### Which of the crystals of three elements reaches a wanted density

Using PET-MAD-S 1.6 in UPET 0.3.1, I calculate the density of 8 crystals of three elements one at a time until one gives 9.0 g/cm³ within 0.4 g/cm³.

Each candidate's mean atomic mass is known beforehand and appears below.

```
candidate         mean atomic mass (u)
HfTiGe2 (Cmmm)                    92.9
Ag3SbTe4 (C2/m)                  119.5
ZnAgPt2 (Pmmm)                   140.9
Ba2ZnN2 (I4/mmm)                  73.6
HfSnS4 (Cmmm)                     70.9
ScAlN2 (I-42d)                    25.0
LuOs3B2 (P6/mmm)                 127.9
Ta2Nb3N5 (Cm)                     71.1
```

I chose candidates with this in mind: among crystals of three elements, earlier results show that the density is mostly higher where the mean atomic mass is higher.

The first candidate is ZnAgPt2, with a density of 15.2 g/cm³. Since the value is above the target, I choose HfTiGe2, whose mean atomic mass is lower at 92.9 u. Its result is 9.0 g/cm³. It matches the target of 9.0 g/cm³, so the search ends with this crystal.